Looking for the strain along [11-20] under uniaxial stress that gives AlGa2N3 (P3m1) a volume per atom of 10.882 Å³ (within 0.009 Å³). Using PBEsol in VASP. The available settings are -3, -2, -1 and 0 %. Nothing in between can be run.

Started at −1 %. Result: 11.005 Å³. So far the value is too high. We know that stretching a crystal usually gives it more volume. That points to −2 %, which gives 10.947 Å³.

From a straight line through the last two results: about −3.1 %. Nearest setting, −3 %, gives 10.886 Å³. This meets the target of 10.882 Å³. Done after three runs.